**Which of the crystals of space group P4mm has the required density**

Which of 12 crystals of space group P4mm has a density of 13.7 g/cm³, within 0.4 g/cm³? To answer this, we calculate the density of one candidate after another with PET-MAD-S 1.6 in UPET. The table below gives the mean atomic mass of every candidate, which is known beforehand.

```
candidate,mean atomic mass (u)
ZrTiPb2O6,64.95
TiMoGe2,72.27
YHfCu2Si4,63.35
Cd3Pb3Se4S2,111.57
Cs2Mg2SbP,77.86
KLiHI,43.49
In5Cu2Sn,102.49
BaPd2GeP,90.75
Ge3Sb5,103.34
PtRhMo2,122.47
In3Au3Sb2N2,120.69
AgAu3PtIr,181.01
```

For crystals of space group P4mm, earlier results indicate that the density is mostly higher where the mean atomic mass is higher. The choice of candidate is guided accordingly. The first calculation, for In3Au3Sb2N2, yields a density of 9.7 g/cm³. Too low a value calls for a higher mean atomic mass. The next candidate is AgAu3PtIr, at 181.01 u, and it yields 18.1 g/cm³. The result exceeds the target. We therefore turn to PtRhMo2, whose mean atomic mass is lower at 122.47 u, and obtain 13.5 g/cm³. This crystal is therefore the one sought, and the search ends here.